## The pressure at which SrTi2SnO6 (P4/mmm) reaches a given volume per atom

Using AM05 in VASP, we look for the pressure that gives SrTi2SnO6 (P4/mmm) a volume per atom of 11.67 Å³, within 0.02 Å³. Calculations are available only at the following settings: 0, 1.5, 3 and 4.5 GPa.

Starting at 0 GPa, we find 11.90 Å³. It helps here to recall that pressure lowers the volume per atom. The value obtained so far is too high, so the next run uses 1.5 GPa, on the side this indicates, and yields 11.81 Å³. A straight line through the last two points meets the target at about 3.8 GPa. The nearest available setting, 4.5 GPa, yields 11.63 Å³. The target thus lies between the results at 1.5 GPa and 4.5 GPa, so the next run is made at 3 GPa, between the two. It gives 11.72 Å³. No available setting reaches 11.67 Å³ within the tolerance. The target lies between the results for the neighbouring settings 3 GPa and 4.5 GPa, but neither result is close enough. The closer of the two is 4.5 GPa, with 11.63 Å³. A straight line between the two results reaches the target at about 3.8 GPa.